The question is which of 13 crystals that contain fluorine has a volume per atom of 13.10 Å³, within 0.20 Å³. The volume per atom is calculated for one candidate at a time with PBE+U in VASP. The mean atomic mass of each candidate is already known and is listed in the following table.

<table>
<tr><th>candidate</th><th>structure</th><th>mean atomic mass (u)</th></tr>
<tr><td>CsK2MnF5</td><td>P4/mbm</td><td>40.11</td></tr>
<tr><td>CoWO3F2</td><td>Cmcm</td><td>46.97</td></tr>
<tr><td>NbFeO2F2</td><td>Imma</td><td>36.46</td></tr>
<tr><td>Li2AlCoF7</td><td>Imma</td><td>21.16</td></tr>
<tr><td>Tl2NiF5</td><td>Cmcm</td><td>70.31</td></tr>
<tr><td>VCrOF5</td><td>P1</td><td>26.74</td></tr>
<tr><td>NaCdFe2F9</td><td>C2/c</td><td>32.16</td></tr>
<tr><td>CsNa3Mn2F12</td><td>P-4m2</td><td>29.99</td></tr>
<tr><td>SrCoNiF7</td><td>C2</td><td>33.82</td></tr>
<tr><td>Rb2FeNiF6</td><td>R3m</td><td>39.95</td></tr>
<tr><td>Sr2Zn5Ni2F18</td><td>P-1</td><td>35.61</td></tr>
<tr><td>Rb2KNi2F7</td><td>I4/mmm</td><td>38.37</td></tr>
<tr><td>RbFe2F5</td><td>Imma</td><td>36.52</td></tr>
</table>

Earlier results for crystals that contain fluorine show that those with a higher mean atomic mass mostly have a larger volume per atom. This guides the choice of the next candidate. The first calculation, for Li2AlCoF7, yields a volume per atom of 11.54 Å³. The value lies below the target. Choosing a higher mean atomic mass, the next candidate is CsNa3Mn2F12 at 29.99 u, giving 15.61 Å³. Joining the two most recent results by a straight line indicates a mean atomic mass of about 24.54 u. Among those left, VCrOF5 (26.74 u) lies nearest and gives 13.21 Å³. This crystal is therefore the one sought, and the search ends.